Calculations with PBEsol in the unnamed plane-wave code were used to find the biaxial strain in the (100) plane at which the minimum optical phonon frequency of Ca2SiO4 (I4/mmm) came to 187 cm⁻¹, to within 1 cm⁻¹. Runs were available for -1, 0, +1 and +2 %, and only for these.

The search began at +2 %, which gave 181 cm⁻¹. With the first run at the end of the range and its value too low, only one direction was left to search. The run at 0 % followed and returned 193 cm⁻¹. From the last two runs, a linear estimate placed the target near +1.0 %. Since +1 % was the closest available setting, it was used, giving 187 cm⁻¹. The result lay within the tolerance of the target, so no further runs were made.